At which strain along [0001] under uniaxial stress does the transverse strain of NbW3S8 (P-6m2) come to -0.059 %, within 0.007 %? Calculations with PBE+D3(BJ), run in VASP 6.6.1, are used to answer this. No settings other than -2, -1, +1 and +2 % are available for runs.

At -1 %, the first result is 0.035 %. So far the result is too high. It is known that a crystal that is stretched in one direction usually shrinks across it. The next setting was therefore +1 %, which gave -0.031 %. A straight line through the last two runs reaches the target at about +1.8 %. The nearest available setting, +2 %, gives -0.057 %. The target of -0.059 % is met within the tolerance. The search is complete after three runs.